Our goal: tune the biaxial strain in the (010) plane until the mean nearest-neighbour distance of TiVN2 (Pmm2) comes to 2.0920 Å, to within 0.0020 Å. Each run is a GFN1-xTB calculation done in tblite. The list of possible settings is short: -1, 0, +1 and +2 %. Nothing outside that list can be run.

The first run is at 0 %, and it gives 2.0641 Å.

Here the physics tells us where to go: stretching a crystal usually moves its atoms apart. Our value is too low, so we step to +2 % and get 2.0916 Å. That is within the tolerance, and the search stops after two runs.